Finding the biaxial strain in the (100) plane that gives TiVGe2 (Pmm2) a wanted mean nearest-neighbour distance

We want the mean nearest-neighbour distance of TiVGe2 (Pmm2) to come to 2.691 Å, within 0.004 Å, by changing the biaxial strain in the (100) plane. Calculations with r2SCAN in VASP 6.6.1 show when it does. Keep in mind that runs can be done at -3, -1.5, 0, +1.5 and +3 % and nowhere in between.

A first run at 0 % gives 2.642 Å. The current value is too low. Since stretching a crystal usually moves its atoms apart, we choose +3 %, and the result is 2.692 Å. This meets the target within the tolerance, and the search ends.